Screening of crystals that contain chlorine for a chosen longitudinal speed of sound

Using VASP with PBE, longitudinal speed of sound is calculated candidate by candidate to find which of 9 crystals that contain chlorine reaches 4.0 km/s within 0.1 km/s.

The table below lists the volume per atom of each candidate, known from earlier calculations.

| candidate | structure | volume per atom (Å³) |
|---|---|---|
| RbCl | CsCl type | 32.00 |
| Li6BrClO2 | P4/mmm | 12.20 |
| CuCl | wurtzite | 19.97 |
| SrCdPCl | Pmm2 | 27.25 |
| SrCl2 | Pnnm | 34.23 |
| RbCdCl3 | cubic perovskite | 29.48 |
| Cs2CdCl4 | I4/mmm | 35.43 |
| TlCl | zinc blende | 46.65 |
| Cs2LaAgCl6 | Fm-3m | 34.06 |

Within crystals that contain chlorine, previous results link a larger volume per atom mostly to a lower longitudinal speed of sound. The next candidate is chosen with this in mind.

The calculation for RbCdCl3 comes first and returns 3.7 km/s. Next is SrCdPCl, whose volume per atom of 27.25 Å³ is smaller. Its result is 3.4 km/s. The result for SrCdPCl moved away from the target, against the rule of thumb, so volume per atom is not the only factor. The search continues. A smaller volume per atom is needed, and CuCl (19.97 Å³) is calculated next, returning 3.9 km/s. This identifies the crystal sought, which concludes the search.